Search for the shear strain between [110] and [001] at which Si (diamond) reaches a target band gap

It is to be determined at which shear strain between [110] and [001] the band gap of Si (diamond) reaches 0.31 eV, within 0.01 eV. This is answered by calculations with LDA in CP2K 2026.2. Runs are possible at the following settings only: 0, +1.12, +2.25 and +3.38 %.

A first calculation at 0 % yields 0.52 eV.
The first run was made at the extreme setting of the range, and the value obtained there was too high. Only settings on one side remain, so +1.12 % is run next. It gives 0.46 eV.
A straight line through the last two runs reaches the target at about +3.9 %. The nearest available setting, +3.38 %, is used next and gives 0.30 eV.
With this result inside the tolerance, the search is complete after three runs.